## Determination of the thickness of a film with (11-20) faces that yields a prescribed surface energy in CoAg (WC type)

At which thickness of a film with (11-20) faces does the surface energy of CoAg (WC type) come to 1.319 J/m², within 0.006 J/m²? This is determined below with LDA in VASP. The settings considered here are restricted to 5.3, 6.6, 7.9 and 9.2 Å.

The first run, at 5.3 Å, yields 1.512 J/m². Since the result at the outermost setting already exceeded the target, only settings on one side were left. The calculation was then repeated with 6.6 Å, which gave 1.433 J/m².

The previous step fell short in the right direction. The next run is therefore made at 7.9 Å, giving 1.335 J/m². The change was in the correct direction but insufficient. A run further on, at 9.2 Å, yields 1.320 J/m². With this value, the target of 1.319 J/m² is met within the tolerance, so the search was ended after four runs.